Here is our question. At which shear strain between [0001] and [11-20] does the maximum zone-centre phonon frequency without LO shift of B6As (R-3m) reach 1028.4 cm⁻¹, within 0.9 cm⁻¹? We answer it with PBEsol calculations in VASP. Only the following settings can be chosen for a run: 0, +0.75, +1.5 and +2.25 %.

The first run is at 0 %. It gives 1017.9 cm⁻¹. A result that is too low at the outermost setting leaves only one direction open. The subsequent run therefore used +0.75 %, for which the value was 1022.6 cm⁻¹. From the last two runs, a linear estimate gives about +1.68 %. The nearest available setting is +1.5 %. It yields 1028.6 cm⁻¹. The result is close enough to the target of 1028.4 cm⁻¹. We can stop the search now.